Using Quantum ESPRESSO with PBEsol, we determine the strain along [100] under uniaxial stress at which the volume per atom of BaSrRu2O6 (Amm2) comes to 12.549 Å³, allowing a tolerance of 0.005 Å³. Runs are limited to 0, +0.8, +1.6 and +2.4 %, and no intermediate settings are available.

The initial calculation at 0 % yields 12.449 Å³. So far the value is too low. It is known that stretching a crystal usually gives it more volume. The search therefore moves to +1.6 %, which gives 12.518 Å³.

A linear estimate from the last two results places the target near +2.32 %. We therefore run at +2.4 %, the closest available setting, and obtain 12.551 Å³. This agrees with the target of 12.549 Å³ within the tolerance, and the search ends after three runs.